This section determines the pressure at which ReMoP2Cl2 (P-6m2) has a lattice parameter c of 12.169 Å, to within 0.020 Å, using LDA calculations in SIESTA. Only a fixed set of settings could be run, namely 0, 1, 2, 3 and 4 GPa.

At 0 GPa, the first calculation yielded 12.556 Å. It is known that pressure usually shortens the lattice parameters. Because the current value was too high, this pointed to 1 GPa as the next setting, and the run there gave 12.429 Å.

The last two runs, joined by a straight line, point to about 3.0 GPa. I therefore calculated at 3 GPa and obtained 12.237 Å. A linear estimate from the last two results puts the target near 3.7 GPa. I used the closest available setting, 4 GPa, which gave 12.171 Å. The result meets the target of 12.169 Å within the tolerance, which ended the search after four runs.